To find which of 12 crystals with the cubic Laves structure reaches a density of 4.727 g/cm³ within 0.400 g/cm³, the density is calculated for one candidate after another with PBEsol in Quantum ESPRESSO.

Each candidate's mean atomic mass is available in advance, as listed here.

\begin{tabular}{lr}
\hline
candidate & mean atomic mass (u) \\
\hline
ZrNi2 & 70 \\
ZrFe2 & 68 \\
BaPt2 & 176 \\
CaLi2 & 18 \\
BaPd2 & 117 \\
LaAl2 & 64 \\
NaAu2 & 139 \\
Li2Mg & 13 \\
HfFe2 & 97 \\
V2W & 95 \\
ScAl2 & 33 \\
ZrMo2 & 94 \\
\hline
\end{tabular}

The choice follows a trend seen in earlier results for crystals with the cubic Laves structure: where the mean atomic mass is higher, the density is mostly higher. For ZrMo2, the first candidate, the density comes out as 8.817 g/cm³. This is too high, so the next candidate has a lower mean atomic mass: LaAl2, with 64 u. It gives 4.897 g/cm³. The target value 4.727 g/cm³ is met by this crystal, and the search stops.